Calculations with r2SCAN in VASP, made for one candidate at a time, are used to identify which of 11 crystals that contain niobium has a mean nearest-neighbour distance of 2.85 Å, within 0.03 Å. The table below gives the mean atomic mass of each candidate, which is available in advance.

```
candidate	mean atomic mass (u)
Nb2MoN3 (P-3m1)	53.96
Hf3Nb2C2N3 (Imm2)	78.73
Hf2TiNbO8 (Cm)	52.15
Nb3W (Fm-3m)	115.64
TaNbBi2 (Cm)	172.95
Ta5NbC3 (Cm)	114.85
ZrNb2N3 (P2/m)	53.18
KNb2CuO6 (R32)	38.45
TaNbWP3 (Cm)	91.77
Nb3Te4 (P6_3/m)	112.73
Zr2Ti3Nb (P-6m2)	69.83
```

Previous results show a trend within crystals that contain niobium: a higher mean atomic mass mostly goes with a larger mean nearest-neighbour distance. The search uses this to choose.

As a starting point, Zr2Ti3Nb is calculated, giving a mean nearest-neighbour distance of 2.81 Å. A higher mean atomic mass is needed after this low result, and TaNbWP3, at 91.77 u, is calculated next, giving 2.49 Å. For TaNbWP3, the result departs from the target instead of approaching it, so the mean atomic mass alone does not decide the outcome. The search goes on. Because the last result is too low, Nb3W is chosen next for its higher mean atomic mass, 115.64 u. It yields 2.83 Å. In total three runs were needed to find the crystal that was looked for.